Which share of Si replaced by Ge gives HfSiS (P4/nmm) a volume per atom of 16.51 Å³, allowing 0.03 Å³? The answer comes from calculations with PBEsol, run in VASP 6.6.1. Runs can only be done at 0, 25, 50, 75 and 100 %. Nothing in between is available.

We start at 100 % and obtain 16.86 Å³. With the first run at an extreme setting giving too high a value, there was only one way to go, and 50 % was run next, giving 16.49 Å³. This lies within the tolerance, and the search ends. For exactly 16.51 Å³, interpolation between the runs suggests about 52.7 %.